The runs below seek the pressure at which Ca (fcc) has a volume per atom of 40.52 Å³, within 0.50 Å³. All of them were carried out with vdW-DF-cx in Quantum ESPRESSO. Runs can be carried out at 0, 2, 4 and 8 GPa and at no other settings.

The initial run is made at 4 GPa and gives 34.31 Å³.

The result up to here was too low. Given that pressure lowers the volume per atom, the appropriate next setting was 0 GPa, and it gave 40.74 Å³.

The value of 40.74 Å³ obtained at 0 GPa meets the target, so the search stops here after two runs.